For Nb (bcc), I need the biaxial strain in the (001) plane that brings the c-axis product of resistivity and mean free path to 3.871 ×10⁻¹⁶ Ω m², within 0.005 ×10⁻¹⁶ Ω m². The runs use PBEsol in the unnamed code. Only -1.5, -0.75, +0.75 and +1.5 % can be computed, so I stay with those.

I begin with -0.75 % and get 3.858 ×10⁻¹⁶ Ω m². The result is too low. With only one point I do not know which way to move, so I run -1.5 %: 3.870 ×10⁻¹⁶ Ω m². This result is within the tolerance, so no further runs are needed.